The question is which share of N replaced by C brings the volume per atom of HfN (rock salt) to 12.24 Å³, within 0.04 Å³. It is answered with PBE in VASP 6.6.1. Values are available at 0, 33.3, 66.7 and 100 %. Other settings have no entries.

Run 1 is at 33.3 %. The result is 11.97 Å³. The result is below the target. A second run at 100 % shows the direction. It gives 12.54 Å³. A linear estimate places the target at about 65 %. So the next run is at 66.7 %, which gives 12.26 Å³. This meets the target of 12.24 Å³. The setting is 66.7 %, with 12.26 Å³. The search took three runs.